### Which of the films with (010) faces had the ionisation energy we wanted

The question was which of 9 films with (010) faces had an ionisation energy of 7.39 eV, within 0.08 eV. We calculated the ionisation energy one candidate at a time, with PBE0@PBE in GPAW 26.7.0. The geometries came from an earlier relaxation with PBEsol. Here is the band gap for each candidate, as known from earlier calculations.

\begin{tabular}{lrrr}
\hline
candidate & crystal structure & film & band gap (eV) \\
\hline
BaSeO3(010) & P2\_1/m & 8.5 Å & 5.804 \\
CsGaSe3(010) & P2\_1/c & 12.8 Å & 3.602 \\
Ga3AsP2(010) & Cm & 11.7 Å & 2.339 \\
Ga5SbAs2P2(010) & Cm & 8.0 Å & 2.297 \\
CsI3(010) & Pnma & 6.8 Å & 3.523 \\
CaZnF4(010) & Cmmm & 7.1 Å & 8.104 \\
AlIn2SbP2(010) & Imm2 & 10.6 Å & 1.631 \\
AlGa2N3(010) & Immm & 8.3 Å & 2.811 \\
ZrHfO4(010) & P2\_1/m & 7.2 Å & 6.305 \\
\hline
\end{tabular}

Among films with (010) faces, earlier results showed a larger band gap mostly going with a higher ionisation energy, and that guided which candidate we picked.

The first candidate was AlGa2N3(010), and its ionisation energy came out as 5.64 eV.

To bring the value up, the next pick had a larger band gap. It was BaSeO3(010), whose band gap was 5.804 eV, and the result was 7.36 eV.

So this crystal was the one, and the search ended.